Screening crystals of space group P-6m2 for a chosen bulk modulus

The aim is to find, among 10 crystals of space group P-6m2, a crystal whose bulk modulus is 346.9 GPa to within 10.0 GPa. Each candidate is calculated in turn with PET-OMat-S using UPET. The candidates and their mean nearest-neighbour distances, as obtained in earlier calculations, are as follows:

| candidate | mean nearest-neighbour distance (Å) |
|---|---|
| Al6CuIr | 2.518 |
| TaW2N3 | 2.205 |
| Na6SiTe | 2.968 |
| WMo2N3 | 2.176 |
| Nb4CrC2N3 | 2.196 |
| LaCeAl2Sn2 | 2.884 |
| TiMoCS | 2.242 |
| Al9CdCoMo | 2.612 |
| InCu9Sn2 | 2.579 |
| TiTa2CN2 | 2.214 |

For crystals of space group P-6m2, earlier results show that the bulk modulus is mostly lower where the mean nearest-neighbour distance is larger, so the search follows that trend.

Starting with InCu9Sn2, the calculation gives 85.6 GPa.

That is too low, so the next candidate should have a mean nearest-neighbour distance that is smaller: WMo2N3, with 2.176 Å. It gives 348.3 GPa.

That matches the target of 346.9 GPa, and the search ends after two runs.